Crystals of two elements: screening by minimum direct gap

Target: a minimum direct gap of 1.482 eV ± 0.100 eV, sought among 9 crystals of two elements. Each candidate is a separate HSEsol calculation in VASP. The calculations use structures previously relaxed with a different method, r2SCAN. Each candidate's mean atomic mass, known in advance, is as follows.

| candidate | mean atomic mass (u) |
|---|---|
| TiO2 (I4_1/amd) | 26.62 |
| SiO2 (rutile) | 20.03 |
| Ag2Se (Cmcm) | 98.24 |
| SiGe3 (R3m) | 61.49 |
| Rb2S3 (Cmc2_1) | 53.42 |
| SnO2 (I4_1/amd) | 50.24 |
| ZnO (rock salt) | 40.69 |
| PtO (P4_2/mmc) | 105.54 |
| InN (rock salt) | 64.41 |

The choice was guided by earlier results for crystals of two elements: where the mean atomic mass is higher, the minimum direct gap is mostly smaller. Starting with SiGe3, the calculated minimum direct gap is 1.012 eV. Too low. Moving to a lower mean atomic mass, the search takes SnO2, at 50.24 u, which returns 3.666 eV. The value is above the target, so Rb2S3 is chosen for its higher mean atomic mass of 53.42 u. Its result is 2.444 eV. The search ended without a match. On the results gathered and the rule that guided the search, the wanted crystal should have a mean atomic mass between 53.42 u and 61.49 u, but none of the untried candidates falls in that range. The closest result was that of SiGe3, at 1.012 eV.